Screening of crystals of four elements for a given minimum direct gap

Which of 11 crystals of four elements has a minimum direct gap of 1.089 eV, within 0.100 eV? Candidates are run in turn with HSE06@PBE in GPAW 26.7.0. The geometries were taken from a previous relaxation with PBEsol.

The table below gives the mean atomic mass of every candidate, known in advance.

| candidate | mean atomic mass (u) |
|---|---|
| Bi2Sb2Te5S (Cm) | 133.15 |
| Li5PS4Cl2 (Amm2) | 22.07 |
| LiSbTeO (R3m) | 68.07 |
| Zn2Sn2AsP3 (C2) | 67.00 |
| AlTlAsP (Pmm2) | 84.31 |
| Al2GaInSe6 (R3) | 71.23 |
| LiInH2F2 (R3m) | 26.96 |
| Zr2SiGe3N8 (Cm) | 38.61 |
| CsRbMgSe2 (P-4m2) | 80.12 |
| AlGa6InN8 (Pm) | 42.01 |
| BeCd2Te2S (I-4m2) | 86.85 |

Among crystals of four elements, a higher mean atomic mass has mostly gone with a smaller minimum direct gap in earlier results, and the search uses this to choose the next candidate.

Starting with Zn2Sn2AsP3, the calculated minimum direct gap is 1.380 eV.

Too high. Moving to a higher mean atomic mass, Al2GaInSe6 (71.23 u) is calculated and yields 1.123 eV.

The search ends here with this crystal. Total: two runs.